The search ran over 8 crystals of the Cu3Au type that contain rhodium, looking for a lattice parameter a of 3.871 Å within 0.003 Å. Candidates were calculated one after another with PBEsol in SIESTA 5.4.2. What we knew going in was the mean atomic mass of each candidate, shown below.

```
candidate  mean atomic mass (u)
TiRh3                        89
Pt3Rh                       172
Al3Rh                        46
TaRh3                       122
Ag3Rh                       107
AuRh3                       126
VRh3                         90
AgRh3                       104
```

For crystals of the Cu3Au type that contain rhodium, earlier results suggested that when the mean atomic mass was higher, the lattice parameter a was mostly larger too. That steered the choice.

1. The search began with VRh3, at 3.763 Å.
2. To bring the value up, the next pick had a higher mean atomic mass. It was AuRh3, whose mean atomic mass was 126 u, and the result was 3.870 Å.

So this crystal was the one, and the search ended.